Among 10 crystals of space group I-4m2, a crystal with an effective electron mass of 1.3 mₑ, to within 0.1 mₑ, was sought. Candidates were calculated one after another with PBE, using VASP.

For each candidate, the band gap obtained in earlier calculations is listed in the table that follows.

```
candidate	band gap (eV)
Cd2PbSe2S	1.0
TaSi2AsO8	2.2
Be5TeS4	1.5
Ga2In3P5	0.7
Zr2HfSiO8	4.1
TaSi2SbO8	1.0
ScAl2N3	2.4
NaLiPdH4	1.9
Zn5TeS4	0.9
TaSi2BiO8	1.7
```

Earlier results for crystals of space group I-4m2 showed that those with a larger band gap mostly had a larger effective electron mass, and this guided the choice of candidates.

The first candidate was Cd2PbSe2S, whose effective electron mass came out as 0.3 mₑ. The value lay below the target, so the search moved to a larger band gap. For ScAl2N3, with 2.4 eV, the calculation gave 0.5 mₑ. To raise the result, a candidate with a larger band gap was selected, namely Zr2HfSiO8 (4.1 eV). It gave 1.2 mₑ. This crystal satisfied the requirement of 1.3 mₑ, and the search closed after three runs.